**Search among crystals that contain gallium for a specified value of the effective electron mass**

Among 17 crystals that contain gallium, the one with an effective electron mass of 0.27 mₑ, within 0.03 mₑ, is sought. The effective electron mass is calculated for one candidate at a time with r2SCAN+D3(BJ) in VASP. The geometries were not relaxed in these calculations but had been optimized earlier with PBEsol. Values of band gap from earlier calculations are given below for all candidates.

| candidate | band gap (eV) |
|---|---|
| GaInN2 (Cm) | 0.8 |
| GaIn3Cu4O8 (P2/m) | 0.7 |
| AlGa4Sb5 (I-4) | 0.8 |
| Cs2NaGaCl6 (R-3m) | 3.9 |
| Cs4NaLiGa2Cl12 (R3m) | 3.8 |
| Al5GaSb2As4 (P3m1) | 0.6 |
| Ga2O3 (R-3c) | 3.4 |
| Ga2In3P5 (R3m) | 1.0 |
| Al2Ga2InAs5 (I-4m2) | 1.1 |
| Cs2LiGaCl6 (R-3m) | 3.7 |
| AlGa2InO6 (Cm) | 2.5 |
| Al2GaSb2As (Imm2) | 0.9 |
| GaAlSb2 (Pmc2_1) | 0.8 |
| Ga5As4P (R3m) | 1.1 |
| Al6GaN7 (R3m) | 3.4 |
| AlGa4As5 (I-4) | 1.3 |
| Al2GaInSe6 (R3) | 0.8 |

In earlier results for crystals that contain gallium, the band gap and the effective electron mass mostly increase together. This relation, limited to crystals that contain gallium, served as a guide in the search. The search is started with Al6GaN7, which gives 0.38 mₑ. This result is too high, so a crystal with a smaller band gap is taken next: AlGa4As5, with a band gap of 1.3 eV. It gives 0.07 mₑ. A straight line through the last two results places the target at a band gap of about 2.7 eV. Of the remaining candidates, AlGa2InO6 (2.5 eV) comes closest and gives 0.27 mₑ. This crystal is thus the one sought, and no further candidates were calculated. In total, three runs were made.